For BaF2 (fluorite), the lattice thermal conductivity at 300 K should come to 8.3 W/(m K), within 0.2 W/(m K), and the task is to find the biaxial strain in the (001) plane that does this. Calculations are made with PBEsol in VASP. For reference, the settings that can be run are -3, -2, -1 and 0 %. Values in between cannot be computed directly.

First run: at 0 %, the value is 6.9 W/(m K). The value from the first run, taken at an end of the range, was too low. The settings left to try all lie on the same side of it. Of these, −1 % is next, with a result of 7.7 W/(m K). From the last two runs, a linear estimate gives −1.8 %. The closest setting available is −2 %, and it gives 8.8 W/(m K). The search ends without a match. The target of 8.3 W/(m K) lies between the results of −2 % and −1 %, which are neighbours among the available settings, yet both fall outside the tolerance. −2 % comes closest, at 8.8 W/(m K). Interpolating linearly between the two gives about −1.5 % for the target.